Here is the search for an electron affinity of 3.84 eV, within 0.02 eV, among 11 films with (010) faces that contain antimony. The electron affinity was calculated for one candidate at a time, with PBE in CP2K 2026.2.

For each candidate, the band gap is known from earlier work, and I've listed it below.

| candidate | crystal structure | film | band gap (eV) |
|---|---|---|---|
| Al2GaSb3(010) | Imm2 | 19.8 Å | 0.612 |
| Sb4Te5Se(010) | Cm | 6.3 Å | 0.525 |
| Al4SbAs3(010) | Cm | 4.1 Å | 1.825 |
| Li3Zn2SbO6(010) | C2/m | 4.6 Å | 2.059 |
| In3SbAsP(010) | Imm2 | 8.9 Å | 0.569 |
| SrLiSbS3(010) | P2_1/c | 12.4 Å | 0.995 |
| AlGa2SbAs2(010) | Imm2 | 18.8 Å | 0.584 |
| Sb2Te2Se(010) | Cm | 8.4 Å | 0.883 |
| In3Sb2As(010) | Imm2 | 13.5 Å | 0.230 |
| Al2GaSbAs2(010) | Cm | 4.2 Å | 1.735 |
| AlGaIn2Sb4(010) | Cm | 4.5 Å | 1.123 |

Among films with (010) faces that contain antimony, a larger band gap usually goes with a smaller electron affinity, at least in earlier results. That steered which candidates I picked.

The first candidate was Al2GaSbAs2(010), with an electron affinity of 3.69 eV. That is too low, so the next candidate had a smaller band gap: AlGaIn2Sb4(010), at 1.123 eV. It gave 3.84 eV. So this is the crystal in question, and the search ended after two runs.